## Finding the share of Cd replaced by Be at which CdTe (zinc blende) reaches a target Young's modulus

For CdTe (zinc blende), the aim is to find the share of Cd replaced by Be at which the Young's modulus comes to 99.9 GPa, within 3.0 GPa, using PBEsol calculations in Quantum ESPRESSO. Within this work, runs are possible at 0, 25, 75 and 100 % and at no other settings.

A first run is made at 25 % and gives 47.2 GPa. Since the value is too low and one run alone cannot show the direction, a second run follows at 0 %, giving 38.0 GPa.

The last step went the wrong way, so the next run is at 75 %, on the other side. It gives 72.7 GPa. Still short of the target after a step in the right direction, the search goes on to 100 %. The result is 100.9 GPa. Since this result is close enough to the target of 99.9 GPa, the search ends.

All of the runs described so far are summarised below, in the sequence in which they were performed.

```
share replaced (%),Young's modulus (GPa)
25,47.2
0,38.0
75,72.7
100,100.9
```